Target: a volume per atom of 7.23 Å³ for B6O (R-3m), within 0.01 Å³. Variable: strain along [0001] under uniaxial stress. Method: r2SCAN in VASP. Runs are possible only at the following settings: -4.5, -3, -1.5 and 0 %.

Starting point: 0 %, with a result of 7.32 Å³. So far the result is too high. It is known that stretching a crystal usually gives it more volume. The next setting is therefore -1.5 %, and it yields 7.23 Å³. The result matches 7.23 Å³ within the tolerance. The search ends here.